**A search among crystals that contain germanium for a given net spin moment per atom**

Which of 11 crystals that contain germanium reaches a net spin moment per atom of 0.657 μB within 0.020 μB? We answer this by calculating each candidate in turn with optB88-vdW in VASP. A relaxation with PBEsol precedes these calculations and fixes the structures.

The table below lists the density of states near the Fermi level of every candidate from earlier calculations.

\begin{tabular}{lrr}
\hline
candidate & structure & DOS within 0.2 eV of the Fermi level (states/eV per atom) \\
\hline
InCo4Ge3 & R3 & 0.75 \\
Mn2CdGeO6 & P-3m1 & 0.37 \\
Mn2SiGe & P2\_1 & 0.68 \\
AlCo4Ge3 & R3 & 0.70 \\
Co3Ge2 & P-6m2 & 0.88 \\
ZnCo4Ge3 & R3 & 0.61 \\
MnCo3Ge3Pb & R3 & 0.69 \\
CrGe2Se3 & Immm & 0.27 \\
MnAlGe & P4/nmm & 0.55 \\
MnNi2Ge & Heusler & 0.69 \\
GaCo4Ge3 & R3 & 0.72 \\
\hline
\end{tabular}

The choice follows a trend in earlier results for crystals that contain germanium: a higher density of states near the Fermi level usually comes with a smaller net spin moment per atom.

We begin with InCo4Ge3, which gives 0.133 μB.

The result falls short of the target. We therefore pick Mn2CdGeO6, whose density of states near the Fermi level is lower at 0.37 states/eV per atom, and obtain 0.674 μB.

It is the crystal the search is after, so no further candidate is checked.